We search 13 crystals of two elements for a linear thermal expansion coefficient at 300 K of 23.3 ×10⁻⁶/K, within 2.0 ×10⁻⁶/K. Each candidate is calculated in turn with PBEsol in Quantum ESPRESSO 7.5. For each candidate, the shear modulus from earlier calculations is shown in the table.

| candidate | shear modulus (GPa) |
|---|---|
| BP (zinc blende) | 163 |
| YCu5 (P6/mmm) | 53 |
| In2Pt (antifluorite) | 31 |
| CaAl2 (cubic Laves) | 45 |
| CdS (NiAs type) | 16 |
| PdS (P4_2/mmc) | 20 |
| BaSr (CsCl type) | 6 |
| SrLa (P4/mmm) | 9 |
| MgO (zinc blende) | 46 |
| RbBr (CsCl type) | 10 |
| LiMg (WC type) | 9 |
| LiCl (rock salt) | 24 |
| GaPd (P2_13) | 58 |

Among crystals of two elements, earlier results link a higher shear modulus to a smaller linear thermal expansion coefficient at 300 K in most cases. We use this to choose.

The first candidate is GaPd. Its linear thermal expansion coefficient at 300 K comes out at 12.9 ×10⁻⁶/K.

This is too low. A crystal with a lower shear modulus is next: In2Pt, with 31 GPa. It gives 11.2 ×10⁻⁶/K.

In2Pt did not follow the expected trend. Its result moved away from the target, so the shear modulus does not explain everything. The search continues. To bring the value up, a crystal with a lower shear modulus is chosen. This is BaSr (6 GPa), which gives 22.6 ×10⁻⁶/K.

This crystal matches the target. No further candidates are needed.